## Determining the biaxial strain in the (001) plane that yields a target density in Si3Ge (P-4m2)

At which biaxial strain in the (001) plane does the density of Si3Ge (P-4m2) come to 3.283 g/cm³, within a tolerance of 0.009 g/cm³? Calculations with PBEsol, carried out in VASP, are used to answer this. Runs were possible at -4.5, -3, -1.5 and 0 % only, and the discussion below is confined to these settings.

A first run is made at 0 %, yielding 3.156 g/cm³. At −1.5 %, the calculation gives 3.215 g/cm³. This setting was selected because the preceding value was too low and because stretching a crystal usually lowers its density.

The straight line defined by the last two results crosses the target at roughly −3.2 %. The run at −3 %, the nearest setting, gives 3.277 g/cm³. The result agrees with the target of 3.283 g/cm³ to within the tolerance, so no further runs are required.